On the biaxial strain in the (10-10) plane required for a given minimum direct gap of MgZn5O6 (R3)

For MgZn5O6 (R3), the biaxial strain in the (10-10) plane is sought at which the minimum direct gap equals 1.122 eV within a tolerance of 0.001 eV. The calculations are done with PBEsol in Quantum ESPRESSO. Calculations can be carried out only at the following settings: -3, -1.5, 0, +1.5 and +3 %.

The search begins at 0 %, where the result is 1.119 eV. This value is too low. Since a single run does not show in which direction to move, a second run is made at −1.5 %. It gives 1.120 eV. A linear estimate from the last two results places the target at about −4.5 %. The closest setting available, −3 %, gives 1.122 eV. This is within the tolerance, and the search ends here.